The aim is to find the biaxial strain in the (001) plane at which the volume per atom of GeSnTeSe (Pmm2) reaches 29.01 Å³, within 0.06 Å³. Calculations with PET-MAD-S 1.6 in UPET are used to answer this. At settings other than -0.75, 0, +0.75 and +1.5 %, no runs could be done.

The first run, at 0 %, gives 28.86 Å³. Up to this point the value was too low. It is known that stretching a crystal usually gives it more volume, so the search moved to +1.5 % and obtained 29.40 Å³.

A linear estimate based on the last two runs points to about +0.42 %. We therefore run at +0.75 %, the closest available setting, and obtain 29.15 Å³. Settings 0 % and +0.75 % are neighbours, and their results bracket 29.01 Å³. Since neither result falls within the tolerance, no setting was found. The closest result, 29.15 Å³, belongs to +0.75 %. A linear estimate places the target at about +0.39 %.